We want the volume per atom of Nb (bcc) to come to 18.13 Å³, within 0.02 Å³, by changing the biaxial strain in the (001) plane. Calculations with r2SCAN in the unnamed plane-wave code show when it does. Only the settings 0, +0.8, +1.6 and +2.4 % are available for runs.

A first run at +2.4 % gives 18.32 Å³. So far the result is too high. We know that stretching a crystal usually gives it more volume, so we move to +0.8 % and get 18.12 Å³.

This meets the target within the tolerance, and the search ends. For exactly 18.13 Å³, interpolation between the runs gives about +0.880 %.